Goal of this search: a band gap of 0.511 eV for WMoTe2Se2 (P3m1), with a tolerance of 0.009 eV. The setting varied is pressure. Calculations use LDA in Elk. Before these calculations, the crystal structures had been relaxed with another method, PBE+D3(BJ). For this search, the available settings are 0, 1.5, 3 and 4.5 GPa. Values in between cannot be calculated.

The first run, at 4.5 GPa, gives 0.406 eV.

Because the first run sat at the end of the range and came out too low, only one side can be searched. 3 GPa is tried next. It yields 0.455 eV.

By a straight line through the last two points, the target lies at about 1.3 GPa. The run at 1.5 GPa, the nearest setting, gives 0.514 eV.

It meets the tolerance. In total the search took three runs.

For reference, every run is listed below in sequence.

| pressure (GPa) | band gap (eV) |
|---|---|
| 4.5 | 0.406 |
| 3 | 0.455 |
| 1.5 | 0.514 |